Among 8 crystals of space group Imm2, we seek a crystal whose entropy at 298 K equals 14.3 J/(K·mol of atoms) to within 0.5 J/(K·mol of atoms). Candidates are calculated one after the other with PBEsol, using Quantum ESPRESSO 7.5.

For all candidates the mean atomic mass is available in advance. It is listed below.

| candidate | mean atomic mass (u) |
|---|---|
| SiGe | 50 |
| BaSrLi2P2 | 50 |
| AlB2P3 | 24 |
| Al2BP3 | 26 |
| B3P2N | 18 |
| B3Sb2As | 58 |
| Sc3AlN4 | 27 |
| Mg4H5F3 | 13 |

Within crystals of space group Imm2, those with a higher mean atomic mass have in earlier results mostly shown a higher entropy at 298 K. The next candidate is chosen with this in mind.

B3Sb2As is calculated first and gives 19.1 J/(K·mol of atoms). Too high a result calls for a lower mean atomic mass. The candidate SiGe, at 50 u, gives 26.5 J/(K·mol of atoms). The rule of thumb fails for SiGe, whose result moved away from the target. Factors other than the mean atomic mass evidently contribute, and further candidates are examined. Being above the target, the result points to a crystal with a lower mean atomic mass. For AlB2P3, with 24 u, the calculation gives 14.2 J/(K·mol of atoms). Since this crystal matches the target of 14.3 J/(K·mol of atoms), the search concludes with it.